Which of 8 crystals of three elements has a density of 1.83 g/cm³, within 0.20 g/cm³? The density is calculated for one candidate at a time with PBE in VASP 6.6.1. Known values of mean atomic mass for all candidates:

| candidate | structure | mean atomic mass (u) |
|---|---|---|
| Sn2Bi2Te | P-3m1 | 156.60 |
| In2SnTe3 | P-4m2 | 121.86 |
| RbHgH3 | cubic perovskite | 57.82 |
| Ga5InAs6 | P-4m2 | 76.08 |
| LaAl4Cl3 | P6/mmm | 44.15 |
| Be3CdO4 | P-6m2 | 25.43 |
| Na3OF | Pm-3m | 20.79 |
| GeB2C3 | Pmmm | 21.71 |

Among crystals of three elements, a higher mean atomic mass has mostly gone with a higher density in earlier results, and the search uses this as a guide.

The first candidate is Ga5InAs6, with a density of 5.08 g/cm³.

Too high. Moving to a lower mean atomic mass, the next choice is Na3OF (20.79 u), which yields 2.02 g/cm³.

That is close enough to 1.83 g/cm³, so the search stops after two runs.